### Formation energy search among crystals of space group F-43m that contain sulfur

Candidates: 10 crystals of space group F-43m that contain sulfur. Target formation energy −0.40 eV/atom ± 0.05 eV/atom. One calculation per candidate, PBEsol, GPAW. Known mean atomic mass for all candidates:

| candidate | mean atomic mass (u) |
|---|---|
| Nb4FeS8 | 53 |
| Au8S | 179 |
| FeNi4CuS8 | 44 |
| Ti4FeS8 | 39 |
| V4FeS8 | 40 |
| Co5CuS8 | 44 |
| Cd8Te6SeS | 111 |
| Ta4FeS8 | 80 |
| Ag8S | 99 |
| CaMgCo4S8 | 40 |

Previous results for crystals of space group F-43m that contain sulfur: higher mean atomic mass, mostly higher formation energy. Used to order the candidates. Run 1, V4FeS8: formation energy −0.88 eV/atom. To bring the result up, Ta4FeS8 is calculated next, with a higher mean atomic mass of 80 u. It gives −0.97 eV/atom. Away from the target with Ta4FeS8, contrary to what mean atomic mass suggested. Continuing the search. To bring the result up, Cd8Te6SeS is calculated next, with a higher mean atomic mass of 111 u. It gives −0.42 eV/atom. This crystal fits. No further candidates checked.